Among 10 crystals that contain magnesium, a crystal with an elastic constant C11 of 64.76 GPa within 4.00 GPa is sought. The candidates are calculated one after another with PET-MAD-S 1.6 in UPET 0.3.1.

Earlier calculations provide the mean nearest-neighbour distance for each candidate, as summarized below.

| candidate | structure | mean nearest-neighbour distance (Å) |
|---|---|---|
| MgV3Cu3Pd | P4mm | 2.5808 |
| MgAuF3 | cubic perovskite | 2.1319 |
| Mg5TeS4 | R3m | 2.4771 |
| MgAg2GeSe4 | I-4 | 2.4722 |
| Mg2ZnTl | F-43m | 3.0308 |
| Mg2GaAgS4 | I-42m | 2.3612 |
| Mg6TeSe3S2 | P3m1 | 2.5330 |
| LuMg | CsCl type | 3.2113 |
| MgZnTe2 | R3m | 2.6856 |
| Mg3Cd3Te5Se | P3m1 | 2.7598 |

In earlier results for crystals that contain magnesium, crystals with a larger mean nearest-neighbour distance were mostly found to have a lower elastic constant C11, and this was taken into account in choosing the next candidate. Calculation of Mg3Cd3Te5Se as the first candidate yields 52.54 GPa. The value is too low, and MgZnTe2, having a smaller mean nearest-neighbour distance of 2.6856 Å, is therefore examined. It gives 67.14 GPa. The target of 64.76 GPa is reached within the tolerance, and the search was completed after two runs with this crystal.